Goal: find the share of Sr replaced by Ba at which the lattice parameter b of SrCuO2 (Cmcm) is 3.9862 Å, give or take 0.0050 Å. The calculations are done with PBEsol in VASP 6.6.1. Only a fixed set of settings is available for runs, namely 0, 25, 50, 75 and 100 %.

The first result, at 25 %, is 3.9407 Å. The value is too low, but one run does not show the direction. We try 75 % next and get 3.9886 Å.

This is close enough to 3.9862 Å: 75 % gives 3.9886 Å. That makes two runs altogether. Interpolated between the runs, exactly 3.9862 Å falls at about 72.5 %.